Calculations with HSE06@PBE in GPAW are used to find the shear strain between [11-20] and [1-100] at which the minimum direct gap of Li8ZrO6 (R-3) comes to 7.205 eV, allowing a deviation of 0.005 eV. These calculations start from structures that had been relaxed with PBEsol. The available settings are restricted to 0, +1.8, +3.6 and +5.4 %, and no intermediate values can be computed.

The initial run is made at 0 %. It gives 7.238 eV. The first run used a setting at one end of the available range, and its result was too high. Only settings on one side therefore remain, and the next run uses +3.6 %, which gives 7.172 eV. Drawing a straight line through the two most recent results, one expects the target at roughly +1.8 %. At +1.8 %, the nearest setting to this, the value is 7.208 eV. With 7.208 eV at +1.8 %, the target is met after three runs.